Target: a density of states near the Fermi level of 1.145 states/eV per atom ± 0.030 states/eV per atom, among 11 crystals that contain tantalum. Each density of states near the Fermi level is calculated individually with LDA (VWN) in FLEUR. Before these calculations, all structures had been relaxed with r2SCAN. The mean atomic mass of each candidate is already known:

| candidate | structure | mean atomic mass (u) |
|---|---|---|
| Hf2TaN | Cmmm | 137.98 |
| Ta3AgPtW3 | Pmmm | 174.66 |
| TaC | zinc blende | 96.48 |
| HfTaNb2C4 | R3m | 74.16 |
| Ta3Nb2C5 | C2/m | 78.87 |
| TaN | wurtzite | 97.48 |
| TaSn | zinc blende | 149.83 |
| TaW2Mo | Pmmm | 161.15 |
| Ti2Ta3C5 | C2/m | 69.86 |
| TaVW2 | Pmmm | 149.89 |
| TaW | R-3m | 182.39 |

For crystals that contain tantalum, earlier results link a higher mean atomic mass to a higher density of states near the Fermi level in most cases. This trend guides which candidate is tried next.

The search begins with Ta3Nb2C5, whose density of states near the Fermi level is 0.351 states/eV per atom.

Too low. The next candidate, Ta3AgPtW3, has a higher mean atomic mass of 174.66 u and gives 0.857 states/eV per atom.

Since the value is too low, we choose TaW, whose mean atomic mass is higher at 182.39 u. The result is 1.148 states/eV per atom.

The search therefore ends here, with this crystal as the one sought.